Here is how I found the pressure at which ZrNi2Si2 (I4/mmm) has a lattice parameter a of 3.7256 Å, to within 0.0030 Å. All runs were done with WC in SIESTA. I should add that I can only run the calculations at 0, 2.5, 5 and 7.5 GPa and at nothing in between.

The first run, at 5 GPa, gave 3.7050 Å. The value so far was too low, and since pressure usually shortens the lattice parameters, the next setting had to lie on the side that corrects this. I chose 0 GPa, which gave 3.7436 Å. A linear estimate from the last two runs gives roughly 2.3 GPa, and since 2.5 GPa is the nearest available setting, I ran that and obtained 3.7235 Å. Since this lies within the tolerance, the search was complete after three runs.